The aim is to find, among 12 crystals that contain tellurium, one with a volume per atom of 26.64 Å³, to within 0.30 Å³. Candidates are calculated one after another with r2SCAN+rVV10, using VASP 6.6.1.

Below, the candidates are listed with their known mean atomic masses.

```
candidate    structure  mean atomic mass (u)
VTe2          P6_3/mmc                   102
TaMoTe4           P2/m                   131
MgHgTe2          P-4m2                   120
ZrPd4Te5Se5       P3m1                   103
ZrGeTe4         Cmc2_1                   112
In3Ge2BiTe8         Pm                   123
SnTe2           P6_3mc                   125
TaPtTe2S2         P2/m                   116
SiTe2        CdI2 type                    94
InGe2SbTe5         R3m                   113
BTe              P-3m1                    69
Hf4TeSe6S         P3m1                   112
```

Among crystals that contain tellurium, a higher mean atomic mass has mostly gone with a larger volume per atom in earlier results. The search uses this to pick candidates.

Candidate 1 is InGe2SbTe5. The calculation gives 30.00 Å³. Above the target. Next is VTe2, with a mean atomic mass of 102 u, which is lower. The calculation gives 26.36 Å³. Since this lies within the tolerance, the search ends with this crystal.